# Finding the biaxial strain in the (110) plane that gives WSi2 (I4/mmm) a chosen mean nearest-neighbour distance

Runs with r2SCAN in VASP are used to find the biaxial strain in the (110) plane that brings the mean nearest-neighbour distance of WSi2 (I4/mmm) to 2.5964 Å, within 0.0010 Å. Calculations are available only at -0.5, 0, +0.5 and +1 %.

The first result, at 0 %, is 2.5894 Å. The value so far is too low. Since stretching a crystal usually moves its atoms apart, the next setting is +0.5 %, which gives 2.5960 Å. That lies close enough to the target of 2.5964 Å, and the search stops here.